# Looking through crystals that contain mercury for a given density of states near the Fermi level

Using PBEsol in the unnamed plane-wave code, we calculate the density of states near the Fermi level of 12 crystals that contain mercury one by one until a value of 0.45 states/eV per atom, within 0.02 states/eV per atom, is found.

The following table gives the mean nearest-neighbour distance for each candidate. All values come from earlier calculations.

```
candidate            mean nearest-neighbour distance (Å)
AgHgN (P-6m2)                                       2.14
Sr2HgPt (R3m)                                       2.99
LuHg (CsCl type)                                    3.11
CaHgH3 (R3c)                                        1.95
HgSn2Te2Se (I4/mmm)                                 2.88
Hg3As2 (Pn-3m)                                      2.78
CaHg (CsCl type)                                    3.22
Hg2SnS3 (P-3m1)                                     2.75
SrHgCl3 (R3c)                                       2.86
HgSe (P6_3/mmc)                                     2.62
Hg2Ge (I4_1/amd)                                    3.03
HgSbSe2 (R-3m)                                      2.90
```

Among crystals that contain mercury, a larger mean nearest-neighbour distance mostly goes with a higher density of states near the Fermi level, as earlier results show. This tells us which candidates to try first.

The search opens with LuHg, which gives 0.73 states/eV per atom. Too high. Following the rule of thumb, we move to a smaller mean nearest-neighbour distance and calculate HgSe (2.62 Å), which gives 0.41 states/eV per atom. From a straight line through the two latest results, the target should be near a mean nearest-neighbour distance of 2.68 Å. The nearest candidate left is Hg2SnS3, at 2.75 Å, with a result of 0.21 states/eV per atom. With Hg2SnS3 the value moves away from the target, which shows that the mean nearest-neighbour distance is not the only factor. We carry on with the search. Since the value is too low, we choose Hg2Ge, which has a larger mean nearest-neighbour distance of 3.03 Å. The calculation yields 0.45 states/eV per atom. The result agrees with the target within the tolerance, so the search ends with this crystal.